The biaxial strain in the (001) plane at which WSiC2 (Cm) reaches a given density

The question here is what biaxial strain in the (001) plane brings the density of WSiC2 (Cm) to 8.491 g/cm³, within 0.010 g/cm³. Runs with PET-OMat-S in UPET are used to find it. Calculations exist at -2.4, -1.6, -0.8 and 0 %. Settings in between were not run.

A first run is made at 0 %. It gives 8.320 g/cm³. The value so far is too low. Since stretching a crystal usually lowers its density, the next run uses -1.6 %, which gives 8.497 g/cm³. The result is within the tolerance, so the search stops here. If one interpolates between the runs, a value of exactly 8.491 g/cm³ corresponds to about -1.546 %.